We search for the biaxial strain in the plane normal to [111] that brings the shortest interatomic distance of PbSe (rock salt) to 3.121 Å. The tolerance is 0.002 Å. All runs use PBE in the unnamed plane-wave code. Calculations can be done for -2.5, -2.08, -1.67, -1.25, -0.83, -0.42, 0, +0.42, +0.83, +1.25, +2.08 and +2.5 % and for no other setting.

At −1.67 %, the first run yields 3.092 Å. The current value is too low. The next setting follows from physics, because stretching a crystal usually moves its atoms apart. We choose +0.42 %. It yields 3.113 Å. The last two runs, joined by a straight line, hit the target near +1.22 %. The closest available setting is +1.25 %, which gives 3.122 Å. The tolerance is met, so the search ends. It took three runs in total.